Which of 8 crystals that contain aluminium has a formation energy of -0.860 eV/atom, within 0.030 eV/atom? The formation energy is calculated for one candidate at a time with PBE in VASP. Previous calculations give the following mean nearest-neighbour distances for the candidates.

| candidate | mean nearest-neighbour distance (Å) |
|---|---|
| Sc2AlInN4 (C2/m) | 2.1760 |
| AlWCO (P3m1) | 1.9237 |
| Al4AsN3 (Amm2) | 1.9860 |
| AlW2Mo (Imm2) | 2.6824 |
| La3Al (P6_3/mmc) | 3.3076 |
| Al3CoPtRh (P4mm) | 2.5554 |
| Zr3TiAl3Ga (Pm) | 2.8963 |
| TiAlCu2 (P4/mmm) | 2.6627 |

Among crystals that contain aluminium, a larger mean nearest-neighbour distance has in earlier results mostly gone together with a higher formation energy. The search makes use of this tendency. Zr3TiAl3Ga is calculated first. Its formation energy is -0.436 eV/atom. Being too high, the last result points to a smaller mean nearest-neighbour distance. Al3CoPtRh, with 2.5554 Å, is calculated next and gives -0.856 eV/atom. With this result inside the tolerance, the crystal is identified and the search stops.